Problem: which of 14 crystals that contain silver has an elastic constant C12 of 135.67 GPa, within 4.00 GPa? The elastic constant C12 is calculated with PET-OMat-S in UPET 0.3.1, one candidate at a time. Known formation energies of the candidates, from earlier calculations, are listed below.

```
candidate        structure  formation energy (eV/atom)
NiCu2Ag             P4/mmm                      0.1267
CuAgSn        half-Heusler                      0.0371
Cd3Ag2Au3Pd4         P-3m1                     -0.2290
Ni2AgRh               P3m1                      0.1971
AgW4                I4/mmm                      0.4488
MgAg2SiSe4           I-42m                     -0.5057
GaAg3Pd3Sb             R3m                     -0.1415
ErAg4Re              F-43m                      0.4070
In4CuAg               I422                      0.0053
LiAgSnSb2            P-4m2                     -0.1472
Mn2GaAg4Sn            R-3m                      0.1156
MnAl2Ag             P4/mmm                     -0.1940
CuAgPdSn             F-43m                     -0.1407
NaAgCl2               R-3m                     -1.2557
```

Earlier results for crystals that contain silver show that those with a higher formation energy mostly have a higher elastic constant C12. This guides the choice of the next candidate.

Starting with CuAgSn, the result is 65.66 GPa. To bring the value up, AgW4 is taken next, since its formation energy is higher (0.4488 eV/atom). The result is 177.77 GPa. From the last two results, a linear estimate points to a formation energy of about 0.2942 eV/atom. Of the remaining crystals, Ni2AgRh, at 0.1971 eV/atom, is nearest. It gives 134.93 GPa. Since this result meets the target within the tolerance, this crystal is the answer.